# Which of the crystals that contain ruthenium came closest to the wanted density of states near the Fermi level

In this example we had 11 crystals that contain ruthenium and wanted to find one with a density of states near the Fermi level of 1.06 states/eV per atom, within 0.05 states/eV per atom. We calculated the density of states near the Fermi level with LDA in SIESTA 5.4.2, one candidate at a time. Before these calculations, the crystal structures had been relaxed with PBEsol.

To guide the search, we used the mean atomic mass, which was already known for all candidates. The table below gives it.

```
candidate            mean atomic mass (u)
AlCoRu (Cmcm)                       62.33
Ru4SiGe (P-6m2)                     84.17
CoNiRu2 (P-6m2)                     79.94
Al4Co4NiRu (P4/mmm)                 50.34
NbRu6Mo (P-6m2)                     99.41
Al3Cu2Ru (P4/mmm)                   51.52
CoRu (R-3m)                         80.00
AgRu (P4/mmm)                      104.47
Ni2RuSi6 (P-3m1)                    43.00
CoRuSi4 (R-3m)                      45.39
CoRuB2 (P2_1/m)                     45.41
```

From earlier results we knew that, for crystals that contain ruthenium, the density of states near the Fermi level mostly rose with the mean atomic mass. So when we needed a higher density of states near the Fermi level, we looked at candidates with a higher mean atomic mass.

The first candidate was CoNiRu2, and its density of states near the Fermi level came out as 1.16 states/eV per atom. This was too high, so next we chose a crystal with a lower mean atomic mass: Al3Cu2Ru, whose mean atomic mass is 51.52 u. It gave 0.20 states/eV per atom. Too low. We moved to a crystal with a higher mean atomic mass and chose AlCoRu, at 62.33 u. Its result was 1.09 states/eV per atom. This crystal met the target of 1.06 states/eV per atom within the tolerance, so we stopped.